We want the lattice parameter a of Sn (I4_1/amd) to be 5.90 Å, give or take 0.01 Å. The setting we change is the pressure. Each run is a PET-OMat-S calculation in UPET 0.3.1. Only a fixed set of settings can be run: 0, 1, 2 and 3 GPa.

We start at 0 GPa. The result is 5.98 Å. The last value was too high. Since pressure usually shortens the lattice parameters, the right move is toward 1 GPa. The result there is 5.94 Å. The linear estimate from the last two runs is about 2.0 GPa. The nearest setting is 2 GPa. There we get 5.90 Å. That is within the tolerance, so the search stops here.